Calculations with PBEsol in VASP were run on one candidate at a time to find which of 9 crystals that contain calcium had a volume per atom of 18.5 Å³, within 0.7 Å³. Each candidate is listed below with its mean atomic mass, which was known before the search.

\begin{tabular}{lrr}
\hline
candidate & structure & mean atomic mass (u) \\
\hline
Ca3LiRuO6 & R-3c & 29.5 \\
SrCaGe & Pnma & 66.8 \\
KCaBi & P4/nmm & 96.1 \\
Ca2Si2As2PBr3 & Cm & 55.7 \\
CaSn2Sb2 & P-3m1 & 104.2 \\
CaCu2GeTe4 & Aem2 & 93.8 \\
Ca3HfCrO7 & I4mm & 38.6 \\
CaCu4As2 & R-3m & 63.4 \\
CaTiPb2O6 & P4mm & 59.8 \\
\hline
\end{tabular}

In earlier results for crystals that contain calcium, a larger volume per atom was mostly found where the mean atomic mass was higher. This trend guided the search.

Starting with SrCaGe, the result was 29.7 Å³.

The value was too high. The search moved to a lower mean atomic mass with Ca3HfCrO7 (38.6 u), which gave 12.5 Å³.

The last two results, joined by a straight line, suggested a mean atomic mass of about 48.4 u. The next run was therefore for Ca2Si2As2PBr3, at 55.7 u, and gave 26.1 Å³.

The search ended without a match. Based on the results so far and the rule that guided the search, the wanted crystal was expected to have a mean atomic mass between 38.6 u and 55.7 u, but none of the untried candidates fell in that range. The closest result was that of Ca3HfCrO7, at 12.5 Å³.